**Mean nearest-neighbour distance across crystals that contain tin: locating a target value**

The search covers 14 crystals that contain tin, looking for a mean nearest-neighbour distance of 2.71 Å with a tolerance of 0.03 Å. Each candidate is calculated separately with PET-OMAD-S in UPET 0.3.1.

The mean atomic mass of each candidate is already known and listed below.

| candidate | structure | mean atomic mass (u) |
|---|---|---|
| GeSnSb4Se8 | Cm | 93.6 |
| NaSnP | P6_3mc | 57.6 |
| Ba2TiSnO6 | Fm-3m | 53.7 |
| SiGe6Sn | Cm | 72.8 |
| InAg6Sn | P4/mmm | 110.1 |
| Li2HgSnSe3S | Cm | 75.3 |
| ZnSnAs2 | Ama2 | 83.5 |
| Cd2Ag4GeSnS8 | Pm | 69.0 |
| Nb3Sn | Pm-3n | 99.4 |
| Li2SnN2 | P-3m1 | 32.1 |
| Ag3AuSn4 | P2/m | 124.4 |
| Cs2GeSnCl6 | P4/mmm | 67.0 |
| LuAlSn | Imma | 106.9 |
| Si6GeSn4C | C2 | 60.7 |

The choice is guided by earlier results for crystals that contain tin: in these, a higher mean atomic mass mostly comes with a larger mean nearest-neighbour distance. For Li2SnN2, the first candidate, the result is 2.09 Å. The next candidate, GeSnSb4Se8, has a higher mean atomic mass of 93.6 u, chosen because the last result was too low. Its result is 2.65 Å. The last two results, taken along a straight line, suggest a mean atomic mass of roughly 100.2 u. Among the candidates left, Nb3Sn with 99.4 u is the closest match and gives 2.71 Å. With this result the crystal sought is found, and no further candidates are examined.